### Searching among crystals that contain silicon for a crystal with a chosen band gap

Which of 13 crystals that contain silicon has a band gap of 2.0 eV, to within 0.1 eV? The band gap is calculated for one candidate after another with evGW0@r2SCAN in VASP. As input, the calculations used structures previously relaxed with HSE06.

Known values of mean atomic mass for the candidates are collected below.

```
candidate           mean atomic mass (u)
MgGa2SiAs4 (Aem2)                  61.44
Ga2CdSiAs4 (I-42m)                 72.45
SiGe2Sn3N8 (Cm)                    45.82
SiSn (P6_3mc)                      73.40
SiGeSn2O8 (I-4m2)                  38.84
Mg2SiPbP4 (I-4)                    50.97
ZrSiS4 (I4_1/amd)                  41.26
MgGa2SiAs4 (I-4)                   61.44
SrGaSiH (P3m1)                     46.61
SiC (P6_3mc)                       20.05
SiGe (P-6m2)                       50.36
SiO2 (P6_3/mmc)                    20.03
In2CdSiAs4 (I-42m)                 83.73
```

For crystals that contain silicon, earlier results indicate that band gap mostly falls where mean atomic mass is higher. The search uses this to pick candidates. Starting with SiO2, the calculation gives 8.9 eV. Since the result is above the target, In2CdSiAs4 is chosen next for its higher mean atomic mass of 83.73 u. Its result is 1.0 eV. Joining the last two results by a straight line gives a mean atomic mass of about 75.67 u. SiSn, with 73.40 u, is nearest among those left and yields 1.0 eV. Since the result is too low, MgGa2SiAs4 (Aem2) is chosen next for its lower mean atomic mass of 61.44 u, and it gives 1.2 eV. The value lies below the target. A candidate with a lower mean atomic mass is needed. Mg2SiPbP4, at 50.97 u, gives 1.7 eV. Next, SiGe2Sn3N8 is chosen, since its mean atomic mass of 45.82 u lies nearest to the 44.69 u given by a straight line through the last two results. It gives 2.0 eV. Here the result is within the tolerance around the target 2.0 eV, so this is the crystal sought.